Mean nearest-neighbour distance of Sc2InN3 (I4/mmm) as a function of strain along [001] under uniaxial stress

The aim of this series of runs is to find the strain along [001] under uniaxial stress at which the mean nearest-neighbour distance of Sc2InN3 (I4/mmm) reaches 2.2014 Å, within 0.0020 Å. Each run is a PBEsol calculation in Quantum ESPRESSO 7.5. Runs can be carried out at -2.4, -1.2, 0, +1.2 and +2.4 % and at no other settings.

A first calculation at +2.4 % returns 2.2325 Å. The result up to here was too high. Given that stretching a crystal usually moves its atoms apart, the appropriate next setting was +1.2 %, and it gave 2.2231 Å.

From a straight line through the previous two points, the target should lie at about -1.6 %. The run at -1.2 %, the closest setting available, returns 2.2026 Å. That result lies close enough to the target of 2.2014 Å, and no further runs were needed.